I want to find the share of Sn replaced by Ge at which SiSn (C2/m) has a mean nearest-neighbour distance of 2.534 Å, within 0.008 Å. For this, I run PET-MAD-S 1.6 calculations in UPET 0.3.1. The protocol allows runs at 0, 25, 50, 75 and 100 % and at no other settings.

My first calculation is at 50 %, with a result of 2.437 Å.

The result falls short of the target. To see which way to move, I make a second run at 25 %, which gives 2.476 Å.

The last step went the right way, but not far enough. I go on to 0 % and obtain 2.539 Å.

This is close enough to 2.534 Å, so no further run is needed.

The table below lists all runs described above, in the order in which I made them.

| share replaced (%) | mean nearest-neighbour distance (Å) |
|---|---|
| 50 | 2.437 |
| 25 | 2.476 |
| 0 | 2.539 |